Finding the uniaxial strain along z that gives CdSe (zinc blende) a target shortest interatomic distance

The search looks for the uniaxial strain along z that brings the shortest interatomic distance of CdSe (zinc blende) to 2.700 Å within 0.002 Å, using PBE calculations in the unnamed plane-wave code. Only the settings -1, -0.5, 0, +2 and +3 % are available for runs.

Run 1 at 0 %: 2.683 Å. So far the value is too low. Given that stretching a crystal usually moves its atoms apart, +3 % is run next and produces 2.710 Å. The last two runs give a linear estimate of about +1.89 %, so the next run is at +2 %, the nearest available setting. It gives 2.701 Å. The target is met at +2 %, with 2.701 Å.